Goal: find the strain along [001] under uniaxial stress at which the volume per atom of Ba2HfPbO6 (P4/mmm) reaches 15.02 Å³, within 0.02 Å³. We run r2SCAN+SOC calculations in the unnamed plane-wave code. The only settings we can calculate are -2.4, -1.2, 0, +1.2 and +2.4 %.

We begin with 0 %, which yields 15.11 Å³. The current value is too high. Because stretching a crystal usually gives it more volume, the search continues with −2.4 % and gets 14.91 Å³. A straight line through the last two runs reaches the target at about −1.1 %. The nearest available setting is −1.2 %, and it gives 15.01 Å³. This meets the target of 15.02 Å³, so no further runs are needed.